At which biaxial strain in the (0001) plane does the density of AlGa2As3 (P3m1) reach 4.728 g/cm³, within 0.008 g/cm³? Calculations with PET-OMat-S in UPET answer this. Only the values -2.25, -1.5, -0.75 and 0 % can be sampled in the calculations.

The first run, at −0.75 %, gives 4.617 g/cm³. The value so far is too low. We know that stretching a crystal usually lowers its density. The next run therefore used −1.5 %. It gave 4.672 g/cm³. A linear estimate from the last two runs puts the target near −2.26 %. The closest setting is −2.25 %. It gives 4.727 g/cm³. This value is close enough to the target. The search is complete after three runs.